### A target mean nearest-neighbour distance among crystals that contain yttrium

The question here is which of 10 crystals that contain yttrium has a mean nearest-neighbour distance of 1.860 Å, within 0.040 Å. The mean nearest-neighbour distance is calculated with PBE in CP2K 2026.2, one candidate at a time.

Each candidate's mean atomic mass is known in advance and appears in the table below.

| candidate | structure | mean atomic mass (u) |
|---|---|---|
| YNbO4 | P2/c | 40.97 |
| YRh2Ge2 | I4/mmm | 88.00 |
| K2Y2S3O | Pm | 46.02 |
| Cs2LaYZn2Te6 | C2/m | 115.83 |
| Y2GaAg | P4/mmm | 88.85 |
| YGe | Cmcm | 80.77 |
| Y2Ge2O7 | C2/m | 39.55 |
| YScGaInN4 | Pmm2 | 46.80 |
| YNbSN2 | P-6m2 | 48.38 |
| Y2GaN3 | Cm | 48.26 |

Among crystals that contain yttrium, a higher mean atomic mass has mostly gone with a larger mean nearest-neighbour distance in earlier results. We use this to pick the next candidate. We start with YNbO4. Its mean nearest-neighbour distance is 1.983 Å. The value is too high, which points to a lower mean atomic mass. The next choice, Y2Ge2O7 at 39.55 u, yields 1.862 Å. The search therefore ends with this crystal.